Goal: among 10 crystals of space group P4/mmm that contain bismuth, find one with a density of states near the Fermi level of 0.394 states/eV per atom (tolerance 0.010 states/eV per atom). Each candidate is calculated separately in FLEUR MaX-R8.1 at the PBE level. The crystal structures were relaxed beforehand with PBEsol. Known mean atomic masses of the candidates:

```
candidate	mean atomic mass (u)
GaBiN2	76.7
CuPbBi2	172.2
MgPbBi2	162.4
ZnPbBi2	172.6
GaTlBi2	173.0
Sc6GaBiC2	57.2
RbBi	147.2
AgBi	158.4
InTlBi2	184.3
Sr2TiBiO6	52.8
```

Guide for the choice: in earlier results for crystals of space group P4/mmm that contain bismuth, mean atomic mass and density of states near the Fermi level mostly rise together. Run 1 is Sr2TiBiO6. Result: 0.095 states/eV per atom. The result lies below the target. The next candidate therefore has a higher mean atomic mass: CuPbBi2, at 172.2 u, which gives 0.474 states/eV per atom. Drawing a straight line through the two latest points gives a mean atomic mass of roughly 147.0 u. RbBi, with 147.2 u, is nearest and yields 0.393 states/eV per atom. That matches. Search done after three runs.